Problem: at which biaxial strain in the (10-10) plane does the density of KIn9CoNi (P-6m2) reach 7.012 g/cm³, within 0.020 g/cm³? I answer this with PBEsol calculations in VASP 6.6.1. I can only carry out calculations at -2.4, -1.2, 0, +1.2 and +2.4 % and at no other setting.

Starting at 0 %, I get 7.111 g/cm³. So far the value is too high. From physics, stretching a crystal usually lowers its density. I therefore continue with +1.2 %, and the result is 7.003 g/cm³. With this I have met the target of 7.012 g/cm³ after two runs. If I interpolate between the runs, the value 7.012 g/cm³ falls at about +1.10 %.